## Shear strain ε_xy and the shortest interatomic distance of Li2S (antifluorite)

This section asks one question. What shear strain ε_xy gives Li2S (antifluorite) a shortest interatomic distance of 2.448 Å, within 0.001 Å? Runs with PBE in the unnamed plane-wave code settle it. The calculations can be done at 0, +0.29, +0.57, +0.86, +1.14, +1.43, +1.71 and +2 % only.

First, a run at +2 %. It gives 2.445 Å. The search started from an extreme setting. That run gave a value that was too low. All remaining settings therefore lie on one side. The next choice was +1.43 %, which gave 2.452 Å.

The last two runs define a straight line. It meets the target near +1.76 %. The nearest setting we can use is +1.71 %, which gives 2.448 Å. The value falls within the tolerance. The search took three runs in all.

The table below lists all runs in the order they were made.

\begin{tabular}{lr}
\hline
strain (\%) & shortest distance (Å) \\
\hline
2 & 2.445 \\
1.43 & 2.452 \\
1.71 & 2.448 \\
\hline
\end{tabular}